Matching a target volume per atom within a set of crystals of two elements

Our question is which of 14 crystals of two elements has a volume per atom of 12.581 Å³, allowing a tolerance of 1.000 Å³. We calculate the volume per atom with PET-OMat-S+D3(BJ) in UPET, one candidate after another.

Before calculating anything, we collect the known mean atomic mass of every candidate in a table.

| candidate | structure | mean atomic mass (u) |
|---|---|---|
| CdI2 | P-3m1 | 122 |
| SiC3 | P-6m2 | 16 |
| AlF3 | R-3c | 21 |
| RbCl | CsCl type | 60 |
| NbF5 | I4/m | 31 |
| AsSe | P-3m1 | 77 |
| K2Te | antifluorite | 69 |
| SnO2 | P4_2/mnm | 50 |
| SbSe2 | C2/m | 93 |
| GaN | zinc blende | 42 |
| AlS | P6_3/mmc | 30 |
| P4S5 | P2_1/m | 32 |
| Ag2S | antifluorite | 83 |
| HfO2 | fluorite | 70 |

A helpful pattern comes from earlier results for crystals of two elements: when the mean atomic mass is higher, the volume per atom is mostly larger too. We use this to decide where to look. We begin with AsSe, whose volume per atom comes out as 22.360 Å³. The result is too high. Following our rule, we turn to SnO2, which has a lower mean atomic mass of 50 u, and obtain 12.420 Å³. Since this result falls within the tolerance, we have found the crystal that matches 12.581 Å³, after two runs.